At which share of Mg replaced by Zn does the band gap of MgO (rock salt) come to 2.313 eV, within 0.200 eV? Calculations with LDA in GPAW are used to answer this. Calculations are available only at the following settings: 0, 25, 50, 75 and 100 %.

The first run, at 75 %, gives 1.399 eV. This is too low, and one run does not show which way to move, so a second run is made at 100 %. It gives 1.134 eV. The change was in the wrong direction. Going to the other side, to 50 %, gives 1.803 eV.

The step was in the right direction but fell short. A run further on, at 0 %, yields 5.026 eV. The target is enclosed by the runs at 0 % and 50 %, so the search moves to 25 %. This gives 2.453 eV. As this falls within the tolerance, the search is complete.

The following table gives each of these runs in turn, in the order in which they were carried out.

<table>
<tr><th>share replaced (%)</th><th>band gap (eV)</th></tr>
<tr><td>75</td><td>1.399</td></tr>
<tr><td>100</td><td>1.134</td></tr>
<tr><td>50</td><td>1.803</td></tr>
<tr><td>0</td><td>5.026</td></tr>
<tr><td>25</td><td>2.453</td></tr>
</table>